# Finding the biaxial strain in the (001) plane that gives NbVN2 (Pmm2) a desired mean nearest-neighbour distance

At which biaxial strain in the (001) plane does the mean nearest-neighbour distance of NbVN2 (Pmm2) come to 2.1260 Å, within a tolerance of 0.0010 Å? To answer this, a series of PBE calculations was run in the unnamed code. Calculations are available only at -0.8, 0, +0.8 and +1.6 %, so the answer can be given only in terms of these settings.

The first run, at 0 %, gives 2.1362 Å. The present value is too high. Given that stretching a crystal usually moves its atoms apart, the appropriate step is towards -0.8 %, and the run at that setting returned 2.1265 Å. Since this agrees with the target of 2.1260 Å within the tolerance, no further runs are needed.